Finding the biaxial strain in the (0001) plane that gives Ta4VN5 (P-6m2) its target in-plane stress

This memo tracks a search: for Ta4VN5 (P-6m2), what biaxial strain in the (0001) plane brings the in-plane stress to 11.51 GPa within 1.00 GPa? Each run uses SCAN in VASP. The choice is restricted to the settings we can actually run, which are -1.6, -0.8, +0.8 and +1.6 %.

Starting point: -1.6 %, which gives -13.93 GPa.

So far the result is too low. We know that more stretching needs more tensile stress, so that points to -0.8 % as the next setting. It gives -6.80 GPa.

A straight line through the last two runs reaches the target at about +1.25 %. The nearest available setting is +1.6 %, which gives 12.07 GPa.

Good enough: it is inside the tolerance band around 11.51 GPa, so no further runs are needed.